We now ask which of 12 crystals of three elements has a minimum direct gap of 0.91 eV, within 0.10 eV. The minimum direct gap is calculated with PBE+D4 in CP2K, one candidate at a time. All structures had first been relaxed with PBE+D3(BJ), and the calculations were then done on those structures. Each candidate comes with a known mean atomic mass, listed here.

<table>
<tr><th>candidate</th><th>structure</th><th>mean atomic mass (u)</th></tr>
<tr><td>Sb2Te2Se</td><td>R3m</td><td>115.54</td></tr>
<tr><td>AlB3P4</td><td>Imm2</td><td>22.91</td></tr>
<tr><td>Si2AsP</td><td>Cm</td><td>40.52</td></tr>
<tr><td>GaIn3Se4</td><td>Cm</td><td>91.26</td></tr>
<tr><td>BiSBr</td><td>Pnma</td><td>106.98</td></tr>
<tr><td>AlB5As6</td><td>P-6m2</td><td>44.21</td></tr>
<tr><td>Ga4TeSe3</td><td>P3m1</td><td>80.43</td></tr>
<tr><td>In2Cd2O5</td><td>P-3m1</td><td>59.38</td></tr>
<tr><td>MgZnBr4</td><td>P2/m</td><td>68.22</td></tr>
<tr><td>In3Se2S</td><td>Cm</td><td>89.08</td></tr>
<tr><td>AlB5N6</td><td>R32</td><td>13.76</td></tr>
<tr><td>B4PN3</td><td>Pmm2</td><td>14.53</td></tr>
</table>

In earlier results for crystals of three elements, crystals whose mean atomic mass is higher mostly have a minimum direct gap that is smaller. This gives us a reasonable order in which to try the candidates.

We start the search with B4PN3 and obtain 1.25 eV.

Since the value is too high, the next candidate should have a higher mean atomic mass. We take AlB3P4, with 22.91 u, which gives 0.90 eV.

That matches the target of 0.91 eV, so this is the crystal we wanted, and the search is complete after two runs.